# Tuning the volume per atom of CdTe (rock salt) through the biaxial strain in the (110) plane

To find the biaxial strain in the (110) plane at which CdTe (rock salt) attains a volume per atom of 27.57 Å³, within 0.05 Å³, we performed a series of HSE06 calculations with VASP. Since runs are possible only at -1.5, -0.75, 0, +0.75 and +1.5 %, the answer is restricted to these values.

The search started from -0.75 %, which gives a value of 27.78 Å³.
It is known that stretching a crystal usually gives it more volume. As the current result was too high, this pointed to -1.5 % as the next setting, and the run there gave 27.56 Å³.
This value lies within the tolerance, so the search was complete after two runs.
An interpolation between the calculated points places the exact value of 27.57 Å³ at approximately -1.466 %.